Choice of the biaxial strain in the (100) plane for a given volume per atom of Cu4Ag3Pt (Pmm2)

Calculations with r2SCAN in VASP 6.6.1 are used to find at which biaxial strain in the (100) plane the volume per atom of Cu4Ag3Pt (Pmm2) comes to 14.272 Å³, within 0.006 Å³. Calculations can be done at 0, +0.5, +1 and +1.5 % only.

A first calculation at 0 % yields 14.191 Å³. The current result is too low. It is known that stretching a crystal usually gives it more volume. This points to +0.5 %, which gives 14.234 Å³. A linear estimate from the last two runs puts the target near +0.94 %. We run at +1 %, the closest setting, and get 14.273 Å³. This lies within the tolerance. The search stops here, after three runs.